We look for a formation energy of -0.471 eV/atom, within 0.100 eV/atom, among 10 crystals that contain aluminium. One crystal is calculated at a time. The method is MACE-MPA-0+D3(BJ), and the program is MACE. Earlier calculations give the mean nearest-neighbour distance for every candidate. They are listed here.

```
candidate	structure	mean nearest-neighbour distance (Å)
ScAlO3	R-3	1.9212
YAlGaN3	P2_1	1.9563
Al4GaAs5	I-4	2.4536
Al4InSb4P	I-4	2.5306
BaAl2PbO6	I-42m	2.0555
AlGa2P3	P3m1	2.3560
Al2BP3	Imm2	2.1135
AlGa5N6	P31m	1.9239
YScAl2O6	R3	1.9744
AlGaIn2Sb3As	Pm	2.6216
```

Among crystals that contain aluminium, a larger mean nearest-neighbour distance usually goes with a higher formation energy. The search uses this to pick the next candidate.

The first candidate is ScAlO3. Its formation energy comes out as -3.461 eV/atom. The value falls short of the target. The search moves to a larger mean nearest-neighbour distance. Al4InSb4P has 2.5306 Å and gives -0.141 eV/atom. A linear estimate from the last two results points to a mean nearest-neighbour distance near 2.4700 Å. The closest remaining candidate is Al4GaAs5 (2.4536 Å). Its result is -0.405 eV/atom. The search is complete after three runs. This crystal meets the target.